Of 12 crystals that contain phosphorus, which reaches a Debye temperature of 266 K (tolerance 10 K)? Each candidate is calculated in turn with PBE+D3 in CP2K.

Candidates and their volume per atom from prior calculations:

| candidate | structure | volume per atom (Å³) |
|---|---|---|
| InP | zinc blende | 26.2 |
| Ga4SbP3 | P-43m | 22.7 |
| Al2Ga3Sb3P2 | Imm2 | 25.8 |
| Ga3In2As4P | R3m | 25.1 |
| AlGa2As2P | I-4m2 | 22.4 |
| In2BP3 | I-4m2 | 20.5 |
| NaLaPI | P4/mmm | 29.4 |
| AlIn2AsP2 | P3m1 | 25.1 |
| Al5GaAsPN4 | P3 | 13.9 |
| Al3As2P | P3m1 | 22.3 |
| GaBP2 | R3m | 15.9 |
| AlInP2 | R3m | 23.2 |

Among crystals that contain phosphorus, those with a larger volume per atom have mostly had a lower Debye temperature in earlier results. The choice follows this trend.

1. Run 1: Ga3In2As4P. Result 291 K.
2. The result is too high. The next candidate is InP, with a larger volume per atom of 26.2 Å³. It gives 287 K.
3. A larger volume per atom should lower the result. Candidate NaLaPI (29.4 Å³) gives 264 K.

The target was 266 K, and this crystal meets it. Search stopped after three runs.